The volume per atom of Sc2O3 (R-3c) depends on the share of Sc replaced by Al, and PBE runs in CP2K 2026.2 are used to find where it reaches 9.561 Å³, within 0.200 Å³. Only the settings 0, 25, 50, 75 and 100 % are supported for runs.

The initial run is made at 0 % and gives 11.896 Å³.

With the first run at an end of the range and its value too high, only one direction is left to explore. The workflow continues with 25 %: 11.030 Å³.

Drawing a straight line through the last two results puts the target near 67 %. The next run uses 75 % and gives 9.466 Å³.

The target of 9.561 Å³ is met within the tolerance after three runs.